Which of 13 crystals of three elements has a band gap of 3.82 eV, within 0.20 eV? We calculate the band gap one candidate at a time with PBEsol in the unnamed plane-wave code.

For each candidate we already know the mean atomic mass, as listed below.

| candidate | structure | mean atomic mass (u) |
|---|---|---|
| Ga3InN4 | Cm | 48 |
| K2NiO2 | I4/mmm | 34 |
| H2CBr2 | C2/c | 35 |
| AlOOH | Pnma | 15 |
| CaAgI | P4/nmm | 92 |
| LuAgSe2 | R-3m | 110 |
| Tl3AsS4 | Pnma | 102 |
| MgMn6Sn6 | P6/mmm | 82 |
| K3OI | Pm-3m | 52 |
| Hf3SiO8 | Pm-3m | 58 |
| Sr2RuH6 | Fm-3m | 31 |
| TaAlO4 | C2/m | 45 |
| LiCrO2 | R-3m | 23 |

Among crystals of three elements, a higher mean atomic mass mostly goes with a smaller band gap, according to earlier results. This guides which candidate we try.

1. First comes Ga3InN4, with a result of 0.83 eV.
2. We need a higher result, so we take AlOOH, with a lower mean atomic mass of 15 u. The calculation gives 5.87 eV.
3. Fitting a straight line to the last two results gives about 28 u for the mean atomic mass. The closest candidate left is Sr2RuH6 (31 u), which yields 2.13 eV.
4. From the last two points, a straight line gave about 24 u for the mean atomic mass at the target. LiCrO2, with 23 u, was nearest among those left and gave 2.95 eV.

No untried candidate lies in the range the search now points to. The results and the search rule call for a mean atomic mass between 15 u and 23 u. The closest we get is 2.95 eV, for LiCrO2, so the search ends without a match.